This section looks for the biaxial strain in the (001) plane that gives Ni3PdSi4 (Pm) a strain normal to the plane of -3.1 %, allowing a tolerance of 0.3 %. The calculations were carried out with PET-OMat-S in UPET. For this part of the report, the only settings that could be modelled were -3, -1.5, +1.5 and +3 %.

The first run, at -1.5 %, gives 1.8 %.

It is known that a crystal that is stretched in a plane usually gets thinner across it. As the result up to this point was too high, this pointed towards +3 %, which gave -3.2 %.

The result is within the tolerance of the target, so the search finished after two runs.

Interpolation between the runs places exactly -3.1 % at about +2.91 %.